Among 14 crystals of space group P-6m2 that contain bromine, we look for one with a bulk modulus of 25.00 GPa, within 4.00 GPa. The bulk modulus is calculated for one candidate at a time with PET-OMat-S in UPET 0.3.1. The table below gives the formation energy for each candidate, taken from earlier calculations.

```
candidate	formation energy (eV/atom)
Rb3BrCl2	-1.98
Ca2BiBr	-1.23
Ti2BrN	-0.92
Rb4CuPBr3	-1.19
RbTiPBr2	-1.08
Mg2SbBr	-0.68
ScV2BrN2	-0.96
Ca2SbBr	-1.33
In3BrCl2	-0.88
Tl3BrCl2	-1.09
Ca2AsBr	-1.43
Ti4P2IBr	-0.78
Rb4CuAsBr3	-1.17
Na3I2Br	-1.44
```

For crystals of space group P-6m2 that contain bromine, earlier results suggest a useful rule: where the formation energy is higher, the bulk modulus is mostly higher too. This helps decide which candidate to try. For Na3I2Br, tried first, the bulk modulus is 16.03 GPa. Since the value falls short, the search moves to Ca2SbBr, whose formation energy of -1.33 eV/atom is higher. It gives 26.40 GPa. The target of 25.00 GPa has now been reached closely enough, and this crystal ends the search after two runs.